**Finding the biaxial strain in the (001) plane that gives BaTi2O5 (C2/m) the density we want**

So, for BaTi2O5 (C2/m): which biaxial strain in the (001) plane brings its density to 4.932 g/cm³, to within 0.008 g/cm³? We'll work it out with PBE, using VASP 6.6.1. We can only run it at -3, -1.5, 0, +1.5 and +3 %, so those are the settings to pick from.

At −1.5 %, the result is 5.016 g/cm³. So far the result is too high. The physics helps here: stretching a crystal usually lowers its density. Following that, we pick +1.5 %, which comes out at 4.928 g/cm³. That lands inside the tolerance around the target of 4.932 g/cm³, so we stop.